Aim: find which of 14 crystals of space group P2_1/m has a Fermi velocity of 8.58 ×10⁵ m/s, within 0.20 ×10⁵ m/s. The Fermi velocity is calculated with PBEsol in VASP, one candidate at a time. The table gives the known mean atomic mass of each candidate.

```json
[
  {"candidate": "TiW", "mean atomic mass (u)": 116},
  {"candidate": "TaNb", "mean atomic mass (u)": 137},
  {"candidate": "TiMo", "mean atomic mass (u)": 72},
  {"candidate": "PbBi", "mean atomic mass (u)": 208},
  {"candidate": "WMo", "mean atomic mass (u)": 140},
  {"candidate": "NbMo", "mean atomic mass (u)": 94},
  {"candidate": "NbW", "mean atomic mass (u)": 138},
  {"candidate": "TaW", "mean atomic mass (u)": 182},
  {"candidate": "ZrNb", "mean atomic mass (u)": 92},
  {"candidate": "AgMo", "mean atomic mass (u)": 102},
  {"candidate": "CsRb", "mean atomic mass (u)": 109},
  {"candidate": "NbV", "mean atomic mass (u)": 72},
  {"candidate": "TiPd", "mean atomic mass (u)": 77},
  {"candidate": "TiPt", "mean atomic mass (u)": 121}
]
```

Earlier results for crystals of space group P2_1/m show a trend. Those with a higher mean atomic mass mostly have a higher Fermi velocity. This guides the choice of candidates.

Run 1 is for NbMo. It gives 6.56 ×10⁵ m/s. Too low. So the next candidate has a higher mean atomic mass. This is NbW, at 138 u. Result: 6.49 ×10⁵ m/s. The result for NbW moved away from the target. This goes against the rule of thumb. So the mean atomic mass is not all that counts. The search goes on. To bring the result up toward the target, we choose a higher mean atomic mass: TaW with 182 u, giving 5.67 ×10⁵ m/s. This step went away from the target, although the rule of thumb said otherwise. So the mean atomic mass does not explain everything. TaW is set aside, and the search continues. With the value below the target, PbBi is chosen for its higher mean atomic mass of 208 u. Its result is 8.69 ×10⁵ m/s. The result is within the tolerance. This crystal is the answer. The search took four runs.